# Finding the strain along [0001] under uniaxial stress that gives MgGeN2 (P3m1) a chosen uniaxial stress

At what strain along [0001] under uniaxial stress does the uniaxial stress of MgGeN2 (P3m1) come to -3.2 GPa, within 0.4 GPa? I answered this with PBE calculations in GPAW. Only a fixed set of settings was available for the calculations, namely -1.6, -0.8, +0.8 and +1.6 %, so the answer has to be one of these.

At -1.6 %, the first calculation gives -3.9 GPa.

It is known that more stretching needs more tensile stress. As the result up to this point was too low, this pointed towards -0.8 %, which gave -1.9 GPa. No setting gave a result within the tolerance. The target of -3.2 GPa lies between the results for -1.6 % and -0.8 %, which are neighbouring settings, but neither is close enough. The nearer of the two is -1.6 %, with -3.9 GPa, and a straight line between the two results reaches the target at about -1.32 %.